Using PBE+D3(BJ) in VASP, I searched for the pressure at which the calculated maximum zone-centre phonon frequency without LO shift of Ga3InSe3S (P3m1) equals 334.70 cm⁻¹ to within 1.00 cm⁻¹. Calculations can be carried out only at the following settings: 0, 1, 2, 3 and 4 GPa.

I started the search at 0 GPa, which gave 314.74 cm⁻¹. My first run, at an end of the range of settings, fell short of the target. With every remaining setting on one side of it, I continued with 2 GPa and obtained 324.44 cm⁻¹.

A straight line through the last two runs reaches the target at about 4.1 GPa. The nearest available setting is 4 GPa, which gave 334.34 cm⁻¹. With this value inside the tolerance, I stopped the search after three runs in total.